At which pressure does the product of resistivity and mean free path of CaCuO2 (P4/mmm) reach 16.45 ×10⁻¹⁶ Ω m², within 0.09 ×10⁻¹⁶ Ω m²? Calculations with PBEsol in the unnamed plane-wave code answer this. The possible settings are 0, 5, 10 and 20 GPa. Values between them were not calculated.

A first calculation at 0 GPa yields 18.27 ×10⁻¹⁶ Ω m². A result that is too high at an extreme setting leaves settings on one side only. The search therefore continued with 5 GPa. This run gave 17.73 ×10⁻¹⁶ Ω m². By a linear estimate, the target lies at about 16.9 GPa. The run is made at 20 GPa, the nearest possible setting. It yields 16.48 ×10⁻¹⁶ Ω m². This is within the tolerance, and the search ended.